An effective hole mass to order: picking from crystals that contain beryllium

To find which of 9 crystals that contain beryllium reaches an effective hole mass of 2.514 mₑ, to within 0.020 mₑ, the candidates go through PBE calculations in Quantum ESPRESSO 7.5 one at a time.

Earlier calculations supply one number per candidate, the band gap:

<table>
<tr><th>candidate</th><th>structure</th><th>band gap (eV)</th></tr>
<tr><td>Sc2BeP2S</td><td>P-6m2</td><td>0.4</td></tr>
<tr><td>LiBeBi</td><td>P4/nmm</td><td>0.4</td></tr>
<tr><td>Be4CdSe5</td><td>I-4m2</td><td>2.3</td></tr>
<tr><td>Zn2Be2SeS3</td><td>P3m1</td><td>2.1</td></tr>
<tr><td>Zn5BeO6</td><td>P31m</td><td>1.3</td></tr>
<tr><td>BeCd2HgS4</td><td>Pm</td><td>1.0</td></tr>
<tr><td>TiBe2GeO6</td><td>R3</td><td>3.1</td></tr>
<tr><td>ZnBeTeSe</td><td>P3m1</td><td>1.3</td></tr>
<tr><td>ZnBeCdTe3</td><td>P3m1</td><td>1.1</td></tr>
</table>

The search is guided by earlier results for crystals that contain beryllium, in which a larger band gap usually came with a larger effective hole mass.

We begin with Zn5BeO6. Its effective hole mass comes out as 0.689 mₑ. The result is too low. Aiming higher, we pick a candidate with a larger band gap, namely TiBe2GeO6 with 3.1 eV, and obtain 2.509 mₑ. This is the crystal the search was looking for, found after two runs.